## The share of Si replaced by Sn needed for a set lattice parameter a of SiC (zinc blende)

Runs with r2SCAN in VASP are to find the share of Si replaced by Sn at which the lattice parameter a of SiC (zinc blende) is 4.6884 Å, within 0.0300 Å. Settings other than 0, 25, 50, 75 and 100 % cannot be run.

First run at 25 %: 4.5257 Å.
Too low, and the direction is not yet known, so a second run at 50 %: 4.6962 Å.
This is within tolerance, and the search ends after two runs.